### Searching crystals that contain copper for a wanted formation energy

Among 9 crystals that contain copper, we look for one that reaches a formation energy of -0.3012 eV/atom, within 0.0300 eV/atom, calculating each candidate with r2SCAN in VASP. The table below lists the mean nearest-neighbour distance of every candidate, taken from earlier calculations.

| candidate | structure | mean nearest-neighbour distance (Å) |
|---|---|---|
| HfCuAgHgS4 | I-4 | 2.379 |
| TiNb2NiCu6 | P4mm | 2.508 |
| TiCu4GeS6 | Cm | 2.256 |
| Cu2SnO4 | I-42m | 1.948 |
| Cu3Se2 | P4mm | 2.440 |
| Nb3Co2Cu | P4/mmm | 2.661 |
| Al4CuIr | Pmmn | 2.506 |
| Cu3SbS4 | Pmm2 | 2.295 |
| GaCuSeS | P-4 | 2.335 |

To choose among the candidates, the search uses what earlier results show for crystals that contain copper, namely that a larger mean nearest-neighbour distance mostly comes with a higher formation energy. For Al4CuIr, the first candidate, the calculated formation energy is -0.5009 eV/atom. The result lies below the target. We therefore turn to Nb3Co2Cu, whose mean nearest-neighbour distance of 2.661 Å is larger, and obtain 0.0684 eV/atom. Joining the last two results by a straight line, we expect the target at a mean nearest-neighbour distance of about 2.560 Å. TiNb2NiCu6, at 2.508 Å, lies nearest and gives 0.0140 eV/atom. The results collected so far and the rule behind the search point to a mean nearest-neighbour distance between 2.506 Å and 2.508 Å. The untried candidates do not reach into this window, so the search closes without a find. Of the crystals computed, Al4CuIr comes closest, with -0.5009 eV/atom.